The volume per atom of GaN (wurtzite) is to be brought to 11.56 Å³, within 0.03 Å³, by varying the biaxial strain in the (11-20) plane. Each run is a PBEsol calculation in VASP 6.6.1. Runs are possible only at the following settings: 0, +1.2, +2.4 and +3.6 %.

Starting at 0 %, the result is 11.36 Å³. +2.4 % is chosen next, because the value is too low and stretching a crystal usually gives it more volume. It gives 11.75 Å³. A straight line through the last two runs reaches the target at about +1.2 %. The nearest available setting is +1.2 %, which gives 11.55 Å³. This meets the target: +1.2 % gives 11.55 Å³, after three runs.